Among crystals that contain oxygen: which crystal has the density we need

Which of 11 crystals that contain oxygen has a density of 5.2 g/cm³, within 0.1 g/cm³? We calculate the density with vdW-DF in VASP, one candidate at a time.

The table below gives the known mean atomic mass of each candidate.

```
candidate  structure  mean atomic mass (u)
TiO          WC type                 31.93
Cu2O           Pn-3m                 47.70
CdO        rock salt                 64.20
Al2O3           R-3c                 20.39
MgO2            Pa-3                 18.77
BaO2          I4/mmm                 56.44
BPO4             I-4                 17.63
NiO        rock salt                 37.35
TiO2        P4_2/mnm                 26.62
Ca3PbO         Pm-3m                 68.69
Sr3SnO         Pm-3m                 79.51
```

Earlier results give us a rule of thumb for crystals that contain oxygen. When the mean atomic mass is higher, the density is mostly higher too. This guides which candidate we try.

First candidate: CdO. Its density is 7.5 g/cm³.

The result is too high. We move to a lower mean atomic mass and take TiO2 (26.62 u). It gives 4.0 g/cm³.

Draw a straight line through the last two results. It reaches the target near a mean atomic mass of 39.50 u. The closest remaining candidate is NiO (37.35 u), and it gives 6.3 g/cm³.

From the last two results, a straight line points to a mean atomic mass of roughly 32.22 u. We take TiO, with 31.93 u, as the closest. It gives 5.2 g/cm³.

The search is over after four runs: this crystal is the one we were looking for.